## Searching among crystals that contain silicon for a prescribed static permittivity

The question here is which of 12 crystals that contain silicon has a static permittivity of 8.9, within 0.6. The static permittivity is calculated with LDA in VASP, for one candidate at a time.

The band gap of each candidate is already known from earlier calculations and is listed in the following table.

```
candidate  structure  band gap (eV)
SiO2          P3_221           5.76
Mg2SiSnN4        I-4           2.28
HfSi4GeN8        R3m           1.46
Si2GeN4          R3m           2.56
SiO2        P4_12_12           5.51
HfSiO4      I4_1/amd           5.42
SiO2          C222_1           5.51
SnSiO4         I-4m2           2.12
SiGeSnN4      P2_1/m           1.88
YTaSi2O8       I-4m2           3.49
CaZnSi2O6       C2/c           4.24
Hf2SiSnO8      I-4m2           3.58
```

Earlier results for crystals that contain silicon show that those with a larger band gap mostly have a lower static permittivity. This guides the choice among the candidates.

1. Taking SiO2 (P3_221) as the first candidate, we obtain a static permittivity of 4.7.
2. The value is below the target, and the next candidate is therefore SiO2 (P4_12_12), whose band gap of 5.51 eV is smaller. Its result is 4.1.
3. That SiO2 (P4_12_12) moves the result away from the target runs against the rule of thumb and indicates that more than the band gap is involved. The search continues from here. Since the result falls short of the target, we turn to a smaller band gap and take CaZnSi2O6, with 4.24 eV, which gives 9.3.

That agrees with 8.9 within the tolerance, so this crystal is the one we were looking for.